### On the share of P replaced by As required for a given maximum zone-centre vibration frequency in CdGeP2 (I-42d)

The aim is to find the share of P replaced by As at which CdGeP2 (I-42d) has a maximum zone-centre vibration frequency of 375.05 cm⁻¹, to within 2.00 cm⁻¹. Calculations were carried out with PBEsol in the unnamed plane-wave code. The available settings are limited to 0, 25, 50, 75 and 100 %.

The first run, at 75 %, gives 349.88 cm⁻¹. This is below the target. Since a single run does not show which direction to take, a second run is made at 50 %, giving 351.53 cm⁻¹.

The last step went in the right direction but not far enough, so the next run is at 0 %, which gives 377.78 cm⁻¹. The next setting, 25 %, lies between 0 % and 50 %, whose results straddle the target. It gives 370.18 cm⁻¹. The results for 0 % and 25 %, which are neighbours among the available settings, lie on opposite sides of 375.05 cm⁻¹, and neither is within the tolerance. The closest result is that of 0 %, namely 377.78 cm⁻¹. Drawing a straight line between the two results, the target is met at about 9 %.